# A target ionisation energy among films that contain gallium

There are 13 films that contain gallium to choose from. We look for one with an ionisation energy of 5.156 eV, within 0.060 eV, calculating one candidate at a time with PBE+D3 in CP2K. Before these calculations, the structures were relaxed with PBEsol. The following table gives the band gap of the candidates. The values come from earlier calculations.

| candidate | crystal structure | film | band gap (eV) |
|---|---|---|---|
| Ga3In2As5(100) | C2 | 18.5 Å | 0.88 |
| BaLiGaP2(100) | I-4m2 | 4.0 Å | 1.00 |
| GaP(110) | zinc blende | 9.6 Å | 0.95 |
| AlGaInAs3(010) | Imm2 | 8.2 Å | 1.00 |
| Li2Ga2Se3S(010) | Cm | 9.8 Å | 1.05 |
| AlGaAsN(11-20) | R3m | 7.1 Å | 0.47 |
| Ga2In3As2P3(11-20) | R3m | 6.1 Å | 0.50 |
| GaIn4As2P3(11-20) | R3m | 4.2 Å | 1.69 |
| AlGa2As3(11-20) | P3m1 | 8.0 Å | 1.04 |
| AlGaBi2(11-20) | P3m1 | 8.9 Å | 0.64 |
| GaInO3(0001) | R-3 | 9.4 Å | 1.94 |
| Al2Ga3P5(11-20) | R3m | 3.9 Å | 2.02 |
| GaAlN2(010) | Cm | 7.9 Å | 2.28 |

The choice is guided by a trend seen in earlier results for films that contain gallium. In these, the ionisation energy is mostly higher where the band gap is larger.

A first calculation for Li2Ga2Se3S(010) gives an ionisation energy of 5.457 eV. Since the value is too high, the next candidate should have a smaller band gap. For Ga3In2As5(100) (0.88 eV), the result is 4.599 eV. The next candidate, AlGa2As3(11-20), has a larger band gap of 1.04 eV, since the last result was too low. It gives 5.103 eV. This lies within the tolerance. This crystal is the one that was sought.